**Tuning the mean nearest-neighbour distance of Si2GeSn (P3m1) by biaxial strain in the (10-10) plane**

To find the biaxial strain in the (10-10) plane that gives Si2GeSn (P3m1) a mean nearest-neighbour distance of 2.489 Å (within 0.003 Å), we ran a series of PBE calculations in SIESTA 5.4.2. Only the settings -1.2, 0, +1.2 and +2.4 % can be used here, so any value in between has to be judged from these runs.

Run 1 is at 0 % and yields 2.470 Å.

At this point the result is too low. It is known that stretching a crystal usually moves its atoms apart. Following that, the next run uses +1.2 %, and the value there is 2.488 Å. That result is close enough to the target, and the search ends.